**Picking a crystal with a set phonon-limited resistivity at 300 K from crystals of three elements**

Calculations with PBEsol, run in the unnamed code, are made one candidate at a time to find which of 9 crystals of three elements reaches a phonon-limited resistivity at 300 K of 26.21 μΩ cm, within 0.90 μΩ cm. For each candidate, the Drude plasma energy is already available from earlier calculations.

\begin{tabular}{lr}
\hline
candidate & Drude plasma energy (eV) \\
\hline
TiWGe4 (P4/mmm) & 4.540 \\
TaRhRu2 (P4/mmm) & 7.080 \\
TiW2N3 (P-6m2) & 4.225 \\
BaScO3 (cubic perovskite) & 2.874 \\
TaCuIr2 (P4/mmm) & 3.564 \\
La3MgO (Pm-3m) & 4.632 \\
CaAl2Ga2 (P-3m1) & 5.082 \\
Zr2HfC3 (I4/mmm) & 3.047 \\
InCu4Sn (F-43m) & 6.215 \\
\hline
\end{tabular}

Earlier results for crystals of three elements show that those with a higher Drude plasma energy mostly have a lower phonon-limited resistivity at 300 K. This guides the choice of candidates. The first candidate is TiW2N3, and its phonon-limited resistivity at 300 K comes out as 33.07 μΩ cm. Too high. A higher Drude plasma energy should help, so CaAl2Ga2 (5.082 eV) comes next and yields 25.70 μΩ cm. This is the crystal that was sought, and no further candidates need to be checked.